A search over the pressure for a wanted lattice parameter a of ZnPt2Sn (F-43m)

We look for the pressure that brings the lattice parameter a of ZnPt2Sn (F-43m) to 6.45 Å within 0.01 Å, calculating with rev-vdW-DF2 in CP2K. We can perform runs at 0, 4, 8, 12 and 16 GPa, but at no other settings.

The first run, at 0 GPa, gives 6.51 Å. The value so far is too high. Since pressure usually shortens the lattice parameters, the next run moves to 8 GPa, which gives 6.40 Å. A linear estimate from the last two points puts the target near 4.4 GPa, so the run is made at 4 GPa, the closest setting available, and gives 6.45 Å. The deviation from the target is now within the tolerance. The search therefore ends after three runs.